The search looks for the biaxial strain in its plane that brings the band gap of In2SeS (single layer) to 1.58 eV within 0.04 eV, using PBE calculations in CP2K 2026.2. Only the settings -1.2, 0, +1.2 and +2.4 % are available for runs.

The first run, at 0 %, gives 1.48 eV. This is too low, and one run does not show which way to go, so a second run is made at +1.2 %. It gives 1.28 eV. Wrong direction. Switching to the other side, the run at -1.2 % gives 1.67 eV. Between -1.2 % and 0 %, two neighbouring settings, the result passes 1.58 eV without either run falling within the tolerance. The best available setting is -1.2 %, with 1.67 eV, and a linear estimate puts the target at about -0.6 %.